Here is the question. At which pressure does the band gap of GeO2 (rutile) reach 1.693 eV, within 0.040 eV? We answer it with PBEsol calculations in VASP. There are runs at 0, 4, 8 and 16 GPa. Those are the only settings we can use.

Start with 8 GPa. The value comes out at 1.961 eV. The value is above the target. We do not yet know the direction, so the next run is at 0 GPa. That gives 1.561 eV.

From a straight line through the last two runs, the target sits at roughly 2.6 GPa. Running at 4 GPa, the closest option, gives 1.764 eV. So no available setting meets the target of 1.693 eV. The neighbours 0 GPa and 4 GPa bracket it. Both results miss the tolerance. The nearer one is 4 GPa, giving 1.764 eV. A linear estimate puts the target at about 2.6 GPa.